A sequence of runs with GFN1-xTB in tblite 0.8.0 is carried out to identify the strain along [001] under uniaxial stress at which the minimum direct gap of B4SbAsP2 (Pmm2) equals 1.222 eV within 0.006 eV. The settings considered here are restricted to -1, 0, +1 and +2 %.

A first calculation at 0 % gives 1.139 eV. As the value lies below the target and one run alone does not indicate the trend, +1 % is tried next, giving 1.182 eV. A linear estimate from the last two runs places the target near +1.9 %. The closest setting available is +2 %, and it yields 1.225 eV. This lies within the tolerance, and the search was concluded after three runs.